Problem: which of 9 crystals of space group R3m that contain sulfur has a minimum direct gap of 1.8 eV, within 0.1 eV? The minimum direct gap is calculated with HSE06 in VASP, one candidate at a time. Before these calculations, the structures were relaxed with PBE+D3(BJ).

The following table lists the mean atomic mass of the candidates, which is known beforehand.

| candidate | mean atomic mass (u) |
|---|---|
| Sb2TeSeS | 96 |
| Bi4Te3S3 | 131 |
| MoTeS | 85 |
| Al2SeS | 41 |
| ScSbTe2S | 91 |
| Bi2Sb2Te3S3 | 114 |
| GaInSeS | 74 |
| BiSbS3 | 85 |
| BiSb3Te5S | 124 |

The choice is guided by earlier results for crystals of space group R3m that contain sulfur: in these, a higher mean atomic mass mostly comes with a smaller minimum direct gap. For ScSbTe2S, the first candidate, the calculated minimum direct gap is 1.5 eV. Too low, so a lower mean atomic mass is chosen: MoTeS, at 85 u. Result: 1.8 eV. The result is within the tolerance, so this is the crystal that was looked for.